**Crystals of space group I-4m2 that contain nitrogen: identification of a crystal with a target c-axis phonon-limited hole mobility at 300 K**

The task is to find which of 9 crystals of space group I-4m2 that contain nitrogen has a c-axis phonon-limited hole mobility at 300 K of 34 cm²/(V s), within 3 cm²/(V s). The c-axis phonon-limited hole mobility at 300 K is calculated for one candidate at a time with PBEsol in Quantum ESPRESSO. For the mobility, the bands were fitted to HSE06 in VASP, and the electron–phonon couplings come from a GGA in Quantum ESPRESSO.

Values of band gap for each candidate, from earlier calculations, are listed below.

\begin{tabular}{lr}
\hline
candidate & band gap (eV) \\
\hline
InB2PN2 & 0.0 \\
ScGa2N3 & 1.9 \\
Sc2InN3 & 1.9 \\
AlIn2N3 & 0.5 \\
GaB2PN2 & 0.8 \\
AlB2N3 & 3.0 \\
ScAl2N3 & 2.4 \\
AlGa2N3 & 2.4 \\
Al2GaN3 & 3.1 \\
\hline
\end{tabular}

Earlier results show that c-axis phonon-limited hole mobilities at 300 K of crystals of space group I-4m2 that contain nitrogen mostly fall as their band gaps rise. The choice of candidates follows this.

The first candidate is AlIn2N3. Its c-axis phonon-limited hole mobility at 300 K comes out as 70 cm²/(V s). The result exceeds the target. The next candidate has a larger band gap: Sc2InN3 (1.9 eV), which gives 49 cm²/(V s). A straight line through the last two results puts the target at a band gap of about 2.9 eV. Of the remaining candidates, AlB2N3 comes nearest (3.0 eV), and it gives 66 cm²/(V s). The result for AlB2N3 moved away from the target, contrary to the rule of thumb, so the band gap is not the only factor. The search continues. Since the value is above the target, Al2GaN3 is chosen next for its larger band gap of 3.1 eV. It yields 36 cm²/(V s). This crystal is the one sought, and the search ends.